This brief looks among 12 crystals that contain magnesium for one with a band gap of 1.601 eV, with a tolerance of 0.200 eV. Runs use PBE in CP2K, one candidate at a time. The crystal structures were relaxed beforehand with r2SCAN. The mean atomic mass is already known for each candidate, as listed below.

| candidate | mean atomic mass (u) |
|---|---|
| Mg2GeSnO6 (Cc) | 34 |
| MgHgBi (P4/nmm) | 145 |
| MgC2 (I4/mmm) | 16 |
| Y2Mg3Sb4 (P-43m) | 82 |
| CaMgTe4 (P2_1/c) | 96 |
| MgCd2S3 (Imm2) | 58 |
| MgHg3O4 (Pm) | 86 |
| Mg2SiSnN4 (C2) | 31 |
| Mg2SiO4 (Pnma) | 20 |
| MgSiO3 (C2/c) | 20 |
| BaMgTe2O7 (Ama2) | 48 |
| MgNi2O4 (I4_1/a) | 29 |

Earlier results for crystals that contain magnesium show that those with a higher mean atomic mass mostly have a smaller band gap. I use this to guide the choice.

First, BaMgTe2O7: 2.098 eV. Too high. I pick MgCd2S3, with a higher mean atomic mass of 58 u, and get 1.702 eV. This crystal meets the target, which ends the search after two runs.